Target volume per atom for Si7Sn9 (P3m1): search over pressure

For Si7Sn9 (P3m1), the pressure giving a volume per atom of 26.420 Å³ within 0.100 Å³ is located by calculations with PBEsol in SIESTA. Calculations are available only at the following settings: 0, 2, 4 and 6 GPa.

The search starts at 0 GPa, with a result of 28.110 Å³. It is known that pressure lowers the volume per atom. As the value was too high, the search moved to 2 GPa, and the result was 27.151 Å³.

Linear estimation from the last two runs places the target near 3.5 GPa. The closest available setting, 4 GPa, gives 26.353 Å³. The deviation from the target is within the tolerance. The search therefore ends.